We want the strain along [11-20] under uniaxial stress at which SiC (P-6m2) has a mean nearest-neighbour distance of 1.7521 Å, give or take 0.0010 Å. The runs below use LDA in CP2K 2026.2. The settings available are -3, -2, -1 and 0 %. No other values can be run.

At 0 % the result is 1.7672 Å. The value so far is too high. Since stretching a crystal usually moves its atoms apart, the next setting to try is -2 %, and that gives 1.7521 Å. That meets the target within the tolerance, and the search ends here.